The mean nearest-neighbour distance of Ga3InSb4 (P-43m) as a function of biaxial strain in the (111) plane

The question here: at what biaxial strain in the (111) plane does the mean nearest-neighbour distance of Ga3InSb4 (P-43m) reach 2.7046 Å, within 0.0020 Å? We answer it with MACE-MPA-0 calculations in MACE. Keep in mind that the runs are limited to -2.25, -1.5, -0.75 and 0 %.

We start at 0 % and get 2.7170 Å. So far the result is too high. We know that stretching a crystal usually moves its atoms apart. That points us to -1.5 %, and this run gives 2.6922 Å. From a linear estimate, the target should lie near -0.75 %. The closest setting available is -0.75 %, giving 2.7044 Å. This lands close enough to 2.7046 Å, and we stop.